# How a crystal with a target density is picked out from crystals that contain tantalum

Here it is shown how one of 8 crystals that contain tantalum can be found with a density within 0.30 g/cm³ of 13.90 g/cm³. Each calculation is made with PBE in VASP and covers a single candidate.

Each candidate has a known mean atomic mass, and these values are listed in the following table.

| candidate | structure | mean atomic mass (u) |
|---|---|---|
| Ta4Ge3 | P6/mmm | 134.53 |
| Ta2SiN2 | P6_3/mmc | 83.60 |
| TaAl4 | P4/nbm | 57.78 |
| Ta4H | P-3m1 | 144.96 |
| K2TaO3 | P-6m2 | 51.19 |
| LaTa2 | cubic Laves | 166.94 |
| Ta5C | F-43m | 152.79 |
| Ta2H3 | C2/m | 72.98 |

From earlier results it is known that, for crystals that contain tantalum, the density is mostly higher when the mean atomic mass is higher. This rule, which is limited to crystals that contain tantalum, is followed here.

The first candidate is TaAl4, for which a density of 5.19 g/cm³ is obtained. The value is too low. The next candidate is therefore Ta5C, whose mean atomic mass of 152.79 u is higher, and 13.71 g/cm³ is found for it. The crystal that was sought has thus been found.